Finding the pressure that gives LiBr (wurtzite) a set minimum direct gap

At which pressure would the minimum direct gap of LiBr (wurtzite) come to 6.374 eV, within 0.020 eV? We answered this with HSE06@PBE runs in GPAW 26.7.0. The geometries used here came from an earlier relaxation with PBEsol. The search was limited to the settings for which runs were possible, namely 0, 1.5, 3 and 4.5 GPa.

We started at 0 GPa, which gave 6.064 eV. Because the first run, at an extreme setting, already gave a value that was too low, the search could only move in one direction. 3 GPa came next and gave 6.363 eV. That result lay close enough to the target of 6.374 eV, so no further runs were made.